# A screen of crystals of space group C2/m for a desired formation energy

The aim is to identify, among 10 crystals of space group C2/m, one with a formation energy of −0.7920 eV/atom within 0.0900 eV/atom, and to this end the candidates are calculated one at a time with r2SCAN in the unnamed code.

The table below gives the mean nearest-neighbour distance of the candidates, taken from earlier calculations.

| candidate | mean nearest-neighbour distance (Å) |
|---|---|
| Zr5Nb2N7 | 2.232 |
| LiInO | 2.013 |
| ThZr2O6 | 2.067 |
| Na2Cu2TeO6 | 2.008 |
| BaCa5 | 3.965 |
| YSc2Cu3O6 | 1.906 |
| SrCaCd4P4 | 2.708 |
| Mg5Zn2O7 | 2.094 |
| AlBP2 | 2.020 |
| Hf6Al2CN | 2.378 |

Among crystals of space group C2/m, a larger mean nearest-neighbour distance has mostly gone together with a higher formation energy in earlier results, which provides a guide for the search.

The first crystal calculated is YSc2Cu3O6, which gives −2.5888 eV/atom.

With the value too low, the next choice is SrCaCd4P4, which has a larger mean nearest-neighbour distance of 2.708 Å and gives −0.7319 eV/atom.

The search therefore ends with this crystal, which matches the target of −0.7920 eV/atom after two runs.